## Reaching a target mean nearest-neighbour distance for Hf2SN2 (P-3m1) by varying the pressure

Using VASP with PBEsol, we search for the pressure at which the mean nearest-neighbour distance of Hf2SN2 (P-3m1) comes to 2.223 Å within 0.002 Å. Runs are only possible at the following settings: 0, 3, 6, 9 and 12 GPa.

The search begins at 6 GPa, with a result of 2.213 Å.

It is well established that pressure usually brings the atoms closer together. With the current value too low, the sensible next choice is 3 GPa, and it yields 2.223 Å. With the result inside the tolerance around the target of 2.223 Å, the search is complete.